## Finding a target ionisation energy among films that contain aluminium

The question was which of 11 films that contain aluminium comes to an ionisation energy of 4.954 eV, within 0.030 eV. I calculated the ionisation energy one candidate at a time with PBE in GPAW. From earlier calculations, the band gap of each candidate is already known, as the table below shows.

| candidate | crystal structure | film | band gap (eV) |
|---|---|---|---|
| AlInSbAs(11-20) | R3m | 6.5 Å | 0.24 |
| Al2InAs3(11-20) | P3m1 | 4.2 Å | 1.83 |
| Al2In2BP5(010) | Cm | 5.8 Å | 0.43 |
| AlIn2SbAs2(11-20) | P3m1 | 4.4 Å | 1.52 |
| Al2InSb2As(11-20) | P3m1 | 6.6 Å | 0.27 |
| Al2AsP(11-20) | P3m1 | 7.9 Å | 1.83 |
| AlGaInAs3(11-20) | P3m1 | 6.2 Å | 0.47 |
| AlGaS3(100) | C2/m | 22.7 Å | 1.39 |
| AlIn2Sb3(100) | I-4m2 | 6.9 Å | 0.18 |
| Al4As3P(010) | Cm | 6.0 Å | 0.34 |
| GaAlAs2(100) | P-4m2 | 18.3 Å | 0.95 |

The choice was guided by earlier results for films that contain aluminium, where those with a larger band gap mostly also have a higher ionisation energy.

The search began with Al4As3P(010), at 5.402 eV. Since the result was above the target, I moved to AlIn2Sb3(100), with a smaller band gap of 0.18 eV, and got 4.665 eV. A linear estimate from the last two results gives a band gap of roughly 0.24 eV, so I took AlInSbAs(11-20), the nearest of those left at 0.24 eV, and got 4.932 eV. This is therefore the crystal the search was meant to find, reached after three runs.